Searching among crystals that contain magnesium for a wanted band gap

The question here was which of the 11 crystals that contain magnesium reaches a band gap of 3.65 eV to within 0.10 eV. I used PBEsol+D3(BJ) in SIESTA and calculated the candidates one after the other.

I started from earlier calculations of the formation energy, which I collected for all candidates in this table:

<table>
<tr><th>candidate</th><th>structure</th><th>formation energy (eV/atom)</th></tr>
<tr><td>MgSiO3</td><td>R-3c</td><td>−2.73</td></tr>
<tr><td>MgSiN2</td><td>P3m1</td><td>−1.16</td></tr>
<tr><td>Ba2MgO3</td><td>P-3m1</td><td>−2.66</td></tr>
<tr><td>Mg3BeHg3Te7</td><td>R3m</td><td>−0.31</td></tr>
<tr><td>MgZn2O3</td><td>P-3m1</td><td>−2.03</td></tr>
<tr><td>Ca2MgO3</td><td>P-3m1</td><td>−3.16</td></tr>
<tr><td>MgZnSe2</td><td>P6_3mc</td><td>−0.84</td></tr>
<tr><td>Mg2HgTe2Se</td><td>I-4m2</td><td>−0.63</td></tr>
<tr><td>MgCd5Te6</td><td>Pm</td><td>−0.31</td></tr>
<tr><td>Mg2BrCl3</td><td>P-6m2</td><td>−1.73</td></tr>
<tr><td>MgHg3Se2S2</td><td>R3m</td><td>−0.52</td></tr>
</table>

I chose the next candidate based on earlier results for crystals that contain magnesium, where a higher formation energy usually comes with a smaller band gap. I started with Mg2BrCl3, which gave 2.72 eV. Since the result was below the target, I moved to a lower formation energy and tried Ba2MgO3 (−2.66 eV/atom), which gave 1.95 eV. With Ba2MgO3, the search moved away from the target instead of closer, so the formation energy is not all that counts. I still went on with the search. To bring the result up, I went to Ca2MgO3, which has a lower formation energy (−3.16 eV/atom). Its result was 3.93 eV. To bring the result down, I went to MgSiO3, which has a higher formation energy (−2.73 eV/atom). Its result was 3.62 eV. That meets the target of 3.65 eV within the tolerance, so this is the crystal I wanted, found after four runs.